The question is which of 16 crystals that contain titanium has a Young's modulus of 85.91 GPa, within 10.00 GPa. The Young's modulus is calculated with PET-OMat-S in UPET 0.3.1, one candidate at a time. Known values of the formation energy from earlier calculations are listed for all candidates.

\begin{tabular}{lr}
\hline
candidate & formation energy (eV/atom) \\
\hline
TiTaNbSi6 (P2) & -0.518 \\
TiWN (P3m1) & -0.811 \\
Ti5W3 (Im-3m) & 0.076 \\
Li4ZrTi3 (I4mm) & 0.105 \\
ZrTiSi2 (P2\_1/m) & -0.825 \\
ZrTi4N5 (R-3m) & -1.758 \\
Ti2TaC2N (P-3m1) & -1.136 \\
MgTiIn2N4 (P-6m2) & -0.428 \\
Ti6VC2N5 (R3m) & -1.425 \\
Ti3SnC4 (P-43m) & 0.103 \\
TiCoNiSi3 (R3m) & -0.519 \\
TiTaNbN3 (P-62c) & -1.289 \\
Ti3Pt3Si2Ge (P-62m) & -0.871 \\
Ti4CoNiRh2 (P4/mmm) & -0.538 \\
TiTa2NbCo8 (P3m1) & -0.230 \\
Ti8Mn4BeOs3 (Pm-3m) & -0.440 \\
\hline
\end{tabular}

For crystals that contain titanium, earlier results link the formation energy to the Young's modulus. A higher formation energy mostly means a lower Young's modulus. Candidates are chosen accordingly.

First, TiTaNbSi6 is tried. Its Young's modulus is 289.74 GPa.

Too high. The next pick is Li4ZrTi3, whose formation energy is higher, at 0.105 eV/atom. It gives 42.08 GPa.

Linear estimate: formation energy of about -0.005 eV/atom. Nearest remaining candidate: Ti5W3, at 0.076 eV/atom. Result: 79.92 GPa.

The condition is fulfilled by this crystal. No further candidates are examined.